At which biaxial strain in the (001) plane does the birefringence of GaAlN2 (P4/mmm) come to 0.042 within 0.003? This was determined from a series of PBEsol calculations performed with Quantum ESPRESSO 7.5. Runs are available at -1.6, -0.8, 0 and +0.8 % and at no other settings.

Starting at +0.8 %, we obtain -0.014. Since the first run was made at an extreme setting and the value obtained was too low, the remaining settings all lie on one side. Of these, 0 % is the next, and it gives 0.004. The last two values, joined by a straight line, point to about −1.69 %. Since −1.6 % is the closest available setting, it was used next and gives 0.043. As this falls within the tolerance, the search stops, having taken three runs in total.